This section describes how I searched for the share of Pd replaced by Au at which the volume per atom of Pd (fcc) equals 15.711 Å³ within 0.100 Å³, with calculations at the PET-OMAD-S level in UPET. Only 0, 25, 50, 75 and 100 % can be used as settings.

The first run, at 25 %, gives 15.123 Å³. The first result lies below the target. To find out which way to go, I made a second run at 75 % and obtained 16.263 Å³. A straight line through the last two runs reaches the target at about 51 %. The nearest available setting is 50 %, which gives 15.681 Å³. That is close enough to the target of 15.711 Å³, and no further runs were needed.